The goal is the thickness of a film with (001) faces at which GeO2 (P4_12_12) has a mean nearest-neighbour distance of 1.7314 Å, to within 0.0010 Å. Each run uses PBE in GPAW. The available settings are 5.5, 7.3, 9.1 and 11 Å. No others can be computed.

The first run, at 7.3 Å, gives 1.7430 Å.

That is too high. One run does not show which way to go, so we try 5.5 Å. This gives 1.7316 Å. This meets the target, 1.7314 Å, within the tolerance. The search took two runs.